### Matching a wanted minimum direct gap within crystals of space group Pmma that contain oxygen: a computational search

Using VASP 6.6.1 with r2SCAN, we calculate the minimum direct gap of 13 crystals of space group Pmma that contain oxygen, one at a time, until one reaches 2.739 eV within 0.200 eV. All structures had been relaxed with PBE before these calculations. The candidates and their known mean atomic mass are as follows.

| candidate | mean atomic mass (u) |
|---|---|
| LuYAl2O6 | 41.38 |
| CaPbO2 | 69.82 |
| ZrSiO4 | 30.55 |
| TiSiO4 | 23.32 |
| SnSiO4 | 35.13 |
| LaLuAl2O6 | 46.38 |
| WMoO6 | 46.97 |
| HfSiO4 | 45.10 |
| ZnCdSnO4 | 51.50 |
| ZnGeSnO4 | 45.82 |
| Sr6SiGeO2 | 65.84 |
| LaTiNO2 | 46.56 |
| LuScAl2O6 | 36.99 |

Earlier results for crystals of space group Pmma that contain oxygen show that those with a higher mean atomic mass mostly have a smaller minimum direct gap, which guides our choice among them.

Starting with LaTiNO2, we obtain a minimum direct gap of 1.138 eV.

Since the value falls short, we try SnSiO4, whose mean atomic mass is lower at 35.13 u. It gives 2.783 eV.

That matches the target of 2.739 eV, so this is the crystal sought.